Among 9 crystals that contain ruthenium, a crystal with a density of states near the Fermi level of 1.38 states/eV per atom, within 0.02 states/eV per atom, was sought. Candidates were calculated one after another with LDA in FLEUR. The structures used here had previously been relaxed with r2SCAN.

The mean atomic mass of each candidate was already known and is listed in the following table.

| candidate | mean atomic mass (u) |
|---|---|
| ZrRuP (P-62m) | 74.42 |
| RhRu3 (Pmm2) | 101.53 |
| IrRu5WMo (Amm2) | 122.17 |
| PtRu (WC type) | 148.07 |
| PtRu2W (Amm2) | 145.26 |
| ZrHfTiRuN4 (P2/m) | 59.33 |
| ZrRu3N4 (Cmmm) | 56.31 |
| Al3Cu2Ru (P4/mmm) | 51.52 |
| Ba2TaRuO6 (Fm-3m) | 65.27 |

Among crystals that contain ruthenium, earlier results had shown that a higher mean atomic mass was mostly accompanied by a higher density of states near the Fermi level. I used this to choose the next candidate.

The calculation for ZrRu3N4, the first candidate, gave 0.98 states/eV per atom. The value fell short of the target, and RhRu3, whose mean atomic mass of 101.53 u was higher, was calculated next. It gave 0.89 states/eV per atom. For RhRu3 the result went the wrong way, which showed that the mean atomic mass alone did not determine the outcome. The search was nevertheless continued. As the result lay below the target, PtRu was taken next for its higher mean atomic mass of 148.07 u, and it gave 1.39 states/eV per atom. The search therefore ended with this crystal, which came within the tolerance of the target.